This search goes through 9 oxygen interstitials in crystals that contain germanium looking for a defect formation energy of -3.29 eV within 0.20 eV. The defect formation energy of each candidate comes from a separate MACE-MPA-0 calculation in MACE. From earlier calculations, the maximum shift of a host atom of every candidate is already known:

```
candidate	crystal structure	defect	max. shift of a host atom (Å)
Si5Ge	Cm	O interstitial, cell of 37 atoms	0.332
CaGa2GeTe	P6_3mc	O interstitial, cell of 31 atoms	0.524
Hf4Si2GeSnO16	P-4m2	O interstitial, cell of 25 atoms	0.810
Si3Ge5	P3m1	O interstitial, cell of 49 atoms	0.556
CsRbGeF6	F-43m	O interstitial, cell of 37 atoms	1.042
BaSrAl7Ge	P4mm	O interstitial, cell of 31 atoms	0.298
Si11Ge	Pmm2	O interstitial, cell of 25 atoms	0.452
GeSnO4	Cmmm	O interstitial, cell of 25 atoms	0.707
Ge3Sn3N8	R3	O interstitial, cell of 29 atoms	0.575
```

Among oxygen interstitials in crystals that contain germanium, a larger maximum shift of a host atom has mostly gone with a higher defect formation energy in earlier results, and the search uses this to choose candidates. We start with the O interstitial in CsRbGeF6, which gives 1.97 eV. The result is above the target. Next is the O interstitial in Ge3Sn3N8, whose maximum shift of a host atom is smaller at 0.575 Å, and it comes out at -0.32 eV. That is too high, so we move to a crystal with a smaller maximum shift of a host atom: the O interstitial in Si5Ge, at 0.332 Å. It gives -3.32 eV. This is the crystal we were looking for, and the search ends here.